## A target shear modulus among crystals that contain phosphorus

Calculations with PET-MAD-S 1.6+D3(BJ) in UPET are run on one candidate at a time to find which of 10 crystals that contain phosphorus has a shear modulus of 44.0 GPa, within 1.0 GPa.

Earlier calculations give the following formation energy for each candidate.

| candidate | structure | formation energy (eV/atom) |
|---|---|---|
| Al10SbAsP8 | Pm | -0.625 |
| In4AsP3 | Pm | -0.353 |
| In3SbAsP | Pm | -0.281 |
| AlB3P2N2 | P2_1/m | -0.362 |
| Ga3SbAsP | Imm2 | -0.347 |
| Al2PN | Pmc2_1 | -0.978 |
| Al3InSbAsP2 | Pmm2 | -0.448 |
| Cu2AgPSe4 | I-42m | -0.184 |
| Al6Ga2P7N | Cm | -0.660 |
| Ga3InP4 | P-43m | -0.456 |

Earlier results for crystals that contain phosphorus show that those with a higher formation energy mostly have a lower shear modulus, which guides the choice.

1. A first calculation, for Al6Ga2P7N, gives 54.0 GPa.
2. The last result is too high, so a crystal with a higher formation energy comes next: Ga3InP4, at -0.456 eV/atom. It gives 44.5 GPa.

The search ends with this crystal, which meets the target after two runs.